Among 10 crystals that contain aluminium, one is sought whose elastic constant C11 lies within 6.00 GPa of 182.77 GPa. Each candidate is calculated in turn with SevenNet-l3i5 in SevenNet 0.13.0. Values of volume per atom from earlier calculations are given for all candidates in the table below.

| candidate | structure | volume per atom (Å³) |
|---|---|---|
| AlNiWMo | F-43m | 14.4 |
| Al3InO6 | R3 | 9.7 |
| Ba2AlSbO6 | P4/mmm | 13.3 |
| Al2Cu3Ag3 | R-3m | 15.0 |
| CrAlFe2 | Heusler | 11.4 |
| Al3InP2N2 | R3m | 16.2 |
| Al4CuRu | R-3m | 16.9 |
| AlNi2Se2 | I4/mmm | 17.0 |
| AlGaTeO6 | P-42_1m | 10.4 |
| Al6CoRu3 | P3m1 | 15.1 |

Among crystals that contain aluminium, earlier calculations indicate that a larger volume per atom usually goes with a lower elastic constant C11, and the search is guided accordingly. The first candidate is Al3InO6, and its elastic constant C11 comes out at 380.77 GPa. Too high. Moving to a larger volume per atom, the search takes Al6CoRu3, whose volume per atom is 15.1 Å³, and obtains 180.23 GPa. The crystal sought has thus been found, and the search is complete.